**Search among crystals of space group Cm for a given band gap**

Task: among 9 crystals of space group Cm, find one with a band gap of 2.44 eV (tolerance 0.07 eV). Method: r2SCAN, in GPAW, one candidate per run.

Values of formation energy from earlier calculations are as follows.

| candidate | formation energy (eV/atom) |
|---|---|
| Ta2NbWMo2C3N3 | -0.615 |
| LuScIn2N4 | -0.993 |
| Ga3In2SbAs4 | -0.375 |
| ZrSi2Ge2C | 0.113 |
| Pb2SeS | -0.622 |
| Si3Sn2Pb3 | 0.306 |
| Al12Sb2AsP9 | -0.620 |
| Mg4Te3S | -1.173 |
| SiGe4C5 | 0.572 |

Trend for crystals of space group Cm from earlier results: higher formation energy, mostly smaller band gap. The candidates are chosen accordingly.

The first candidate is LuScIn2N4. Its band gap: 1.68 eV. The result falls short of the target. Next: Mg4Te3S, whose formation energy is lower (-1.173 eV/atom). Result: 2.48 eV. The target is 2.44 eV, and this crystal meets it. Total: two runs.